# Which of the films with (010) faces has the required ionisation energy?

Which of 14 films with (010) faces has an ionisation energy of 4.63 eV, to within 0.05 eV? The ionisation energy is calculated with PBEsol in GPAW, one candidate at a time. Earlier calculations have provided the band gap for every candidate. These are collected in the following table.

| candidate | crystal structure | film | band gap (eV) |
|---|---|---|---|
| Cd5Te4Se(010) | R3m | 6.8 Å | 1.47 |
| Ge2SnTe2Se(010) | Cm | 10.4 Å | 0.39 |
| Na2Ag3Cl5(010) | C2/m | 5.9 Å | 1.97 |
| Cs2RbKS6(010) | Cm | 7.6 Å | 1.64 |
| NaLiS2(010) | C2/m | 6.9 Å | 0.85 |
| Bi2Se3(010) | Pnma | 6.2 Å | 1.05 |
| Cu2GeS3(010) | Cc | 16.7 Å | 0.41 |
| YSc2In2N5(010) | Immm | 7.0 Å | 0.78 |
| BaCSNCl(010) | P2_1/m | 6.9 Å | 3.78 |
| ZnPbS2(010) | Cm | 3.7 Å | 2.54 |
| Al2GaIn2As5(010) | Cm | 6.2 Å | 0.32 |
| Ge5C3(010) | Cm | 5.0 Å | 0.63 |
| SiGe3H(010) | – | 13 Å, H-capped, H at the surface | 0.31 |
| Ga3InAs4(010) | Cm | 8.2 Å | 1.35 |

We are guided by earlier results for films with (010) faces: within this group, a larger band gap mostly goes with a higher ionisation energy. Take Bi2Se3(010) first. Its calculated ionisation energy is 4.93 eV. That is too high, so we turn to a crystal with a smaller band gap: Cu2GeS3(010), whose band gap is 0.41 eV. It gives 5.08 eV. Against expectation, Cu2GeS3(010) moves us away from the target, so the band gap alone cannot guide the choice. We go on. To bring the value down, we move to SiGe3H(010), whose band gap of 0.31 eV is smaller. Its result is 4.27 eV. Since the value is too low, we choose Ge2SnTe2Se(010), with a larger band gap of 0.39 eV, and obtain 4.60 eV. That matches the target of 4.63 eV, so this crystal is the one sought.